Adjusting the pressure to set the density of AlB2P3 (Cmcm)

We seek the pressure at which AlB2P3 (Cmcm) has a density of 2.343 g/cm³, to within 0.010 g/cm³, and determine it with rev-vdW-DF2 calculations in VASP. We are restricted to the settings 0, 1, 2 and 3 GPa, since these are the only ones for which calculations can be run.

We begin at 0 GPa and obtain 2.188 g/cm³. The value so far is too low. Since pressure raises the density, the next setting lies on the side that corrects this, and it is 2 GPa. It gives 2.336 g/cm³. The result meets the target of 2.343 g/cm³ within the tolerance, which ends the search after two runs.